**Determination of the strain along [11-20] under uniaxial stress at which Mg3ZnO4 (R-3m) attains a prescribed maximum zone-centre phonon frequency without LO shift**

The following question is considered: at which strain along [11-20] under uniaxial stress is a maximum zone-centre phonon frequency without LO shift of 717.08 cm⁻¹ obtained for Mg3ZnO4 (R-3m), within 0.40 cm⁻¹? It is answered by calculations with rigid-ion Morse in LAMMPS. The settings open to calculation are restricted to -1, -0.5, 0, +0.5 and +1 %.

The starting point is +0.5 %, for which 714.65 cm⁻¹ is found. This value is too low. Since a single run does not show in which direction to proceed, a second run is made at -0.5 %. It gives 719.01 cm⁻¹.

A straight line through the last two runs reaches the target at about -0.06 %. The nearest available setting is 0 %, which gives 716.87 cm⁻¹. Since this falls within the tolerance, the search is complete, three runs having been made.